### The band gap of crystals that contain gallium: a search for a given value

Calculations with PBEsol in CP2K are performed on one candidate at a time to find which of 12 crystals that contain gallium has a band gap of 0.63 eV, within 0.10 eV. The geometries used here had been obtained beforehand by relaxation with HSE06.

Known values of the mean atomic mass for the candidates are collected in the following table.

| candidate | mean atomic mass (u) |
|---|---|
| LuGaO3 (R-3c) | 58.54 |
| LaGa2Ag3O6 (C2/m) | 58.16 |
| Ba2Al3GaO8 (P3) | 39.52 |
| AlGa3Cd4As4S4 (R3m) | 69.61 |
| LaGaO3 (R-3c) | 51.33 |
| ScGaB2O6 (R-3) | 23.23 |
| AlGaCd2As2S2 (Pm) | 66.94 |
| Al3GaCd4As4S4 (R3m) | 64.26 |
| GaCdAsS (R3m) | 72.28 |
| LaLuGa2O6 (R32) | 54.93 |
| NbGaO4 (P2/c) | 37.77 |
| SrAlGaSe4 (P4/nbm) | 71.46 |

In earlier results for crystals that contain gallium, crystals with a higher mean atomic mass were mostly found to have a smaller band gap, and this was taken into account in choosing the next candidate.

1. A value of 0.92 eV is found for the first candidate, Al3GaCd4As4S4.
2. This result is too high, so a crystal with a higher mean atomic mass is taken next: AlGaCd2As2S2, with a mean atomic mass of 66.94 u. It gives 0.74 eV.
3. To lower the result, a crystal with a higher mean atomic mass is selected: AlGa3Cd4As4S4 (69.61 u). Its calculation yields 0.56 eV.

This crystal is therefore the one that was sought, and the search was concluded after three runs.